# Which of the crystals of space group C2 has the desired shear modulus?

Among 11 crystals of space group C2, I looked for one with a shear modulus of 34 GPa (within 2 GPa), calculating candidates one by one with PET-OMAD-S in UPET. From earlier calculations, the volume per atom is already available for all candidates:

| candidate | volume per atom (Å³) |
|---|---|
| Cd2As3P | 23.94 |
| BeAg2SiS4 | 18.77 |
| Ga3In5Te8 | 29.41 |
| SiGeSe2S2 | 24.34 |
| W3Mo5 | 15.48 |
| K4Na4SiGe3As8 | 27.55 |
| Sc4Te3Se3 | 25.28 |
| YScSi2O7 | 12.11 |
| Ge3Sn3N8 | 12.98 |
| Zn2Cu4SiGeS8 | 17.86 |
| ZnCu4HgSi2Se8 | 21.43 |

Among crystals of space group C2, a larger volume per atom has generally gone together with a lower shear modulus in earlier results. The selection here is guided accordingly.

The calculation for ZnCu4HgSi2Se8, the first candidate, gives 27 GPa. Since the result is below the target, I chose a crystal with a smaller volume per atom, namely BeAg2SiS4 (18.77 Å³), which gave 15 GPa. The rule of thumb failed for BeAg2SiS4, whose result lies further from the target. Clearly the volume per atom is not the only influence. Since the result is below the target, I chose a crystal with a smaller volume per atom, namely Ge3Sn3N8 (12.98 Å³), which gave 50 GPa. A linear estimate from the last two results points to a volume per atom near 15.63 Å³. The closest remaining candidate is W3Mo5, at 15.48 Å³, which gives 103 GPa. For W3Mo5, the outcome departed from the target instead of approaching it, indicating that the volume per atom is only a rough guide. Since the result is above the target, I chose a crystal with a larger volume per atom, namely Zn2Cu4SiGeS8 (17.86 Å³), which gave 35 GPa. This crystal is accordingly the one that was being looked for, and no further candidates need to be examined.